## AuSn (NiAs type): biaxial strain in the (0001) plane required for a given density

For AuSn (NiAs type), the biaxial strain in the (0001) plane giving a density of 11.260 g/cm³, to within 0.030 g/cm³, was sought through a series of calculations with r2SCAN in VASP 6.6.1. Calculations could be carried out only at -2, -1, 0, +1 and +2 %.

The run at +2 % came first and gave 11.081 g/cm³.

The value so far was too low. Since stretching a crystal usually lowers its density, the next run used 0 %, which gave 11.396 g/cm³.

The straight line through the two most recent results crossed the target near +0.9 %. At +1 %, the nearest available setting, the result was 11.240 g/cm³.

The result lay within the tolerance around the target of 11.260 g/cm³, so no further run was made.